**Static permittivity of SnSiO4 (Cmmm) as a function of strain along [001] under uniaxial stress**

The strain along [001] under uniaxial stress is varied until the calculated static permittivity of SnSiO4 (Cmmm) comes within 0.06 of 13.44. All runs use PBE in VASP. The admissible settings for a run are limited to -1, -0.5, 0, +0.5 and +1 %.

A first calculation at 0 % gives a value of 13.96. This value is too high, and a single run does not show which way to go. A second run is therefore made at −0.5 %, giving 13.68. A linear estimate from the last two runs places the target near −0.93 %. The closest available setting is −1 %, which gives 13.46. This result lies within the tolerance, and the search ended.